## Selecting among crystals that contain potassium by band gap

Out of 15 crystals that contain potassium, one with a band gap of 1.542 eV is wanted, within 0.200 eV. The band gap of each candidate is calculated separately, with PBEsol in FLEUR MaX-R8.1. The structures used here come from an earlier relaxation with r2SCAN.

Each candidate's mean atomic mass is already available and is shown in the table below.

| candidate | mean atomic mass (u) |
|---|---|
| KInS2 (R-3m) | 55 |
| Cs2KInI6 (Fm-3m) | 118 |
| KAu (CsCl type) | 118 |
| K2PdCl4 (P4/mmm) | 47 |
| KTaO3 (cubic perovskite) | 54 |
| K2SnCl6 (P2_1/c) | 46 |
| KCdF3 (cubic perovskite) | 42 |
| KTaO3 (Cmmm) | 54 |
| KYS2 (R-3m) | 48 |
| KTi2BiO6 (Fm-3m) | 44 |
| KSnP (P6_3mc) | 63 |
| KTaO3 (R-3) | 54 |
| KBiF4 (R-3m) | 54 |
| KMgBiH6 (P3m1) | 31 |
| KIn6Au4 (P-6m2) | 138 |

The selection is guided by a trend seen in earlier results for crystals that contain potassium: a higher mean atomic mass mostly comes with a smaller band gap.

1. First, Cs2KInI6 is calculated, giving 1.235 eV.
2. The result is below the target. We therefore move to a crystal with a lower mean atomic mass, namely KSnP (63 u), which gives 0.777 eV.
3. With KSnP, the value moved away from the target despite the rule of thumb, so the mean atomic mass is not the whole story. The search carries on from here. Since the value is too low, the next choice is KTi2BiO6, with a lower mean atomic mass of 44 u. The result is 1.443 eV.

With this result, the search for a crystal near 1.542 eV is complete.